Task: find the biaxial strain in the (100) plane at which Sr2WO4 (I4/mmm) has a volume per atom of 14.842 Å³ (tolerance 0.030 Å³). Method: MACE-MPA-0, in MACE 0.3.16. Only the settings 0, +1, +2 and +3 % are available for calculation.

First result, at +1 %, is 15.011 Å³. The value so far is too high. Since stretching a crystal usually gives it more volume, the next setting is 0 %, on the side this indicates. It gives 14.846 Å³. That meets the target of 14.842 Å³ within the tolerance, so no further run is needed.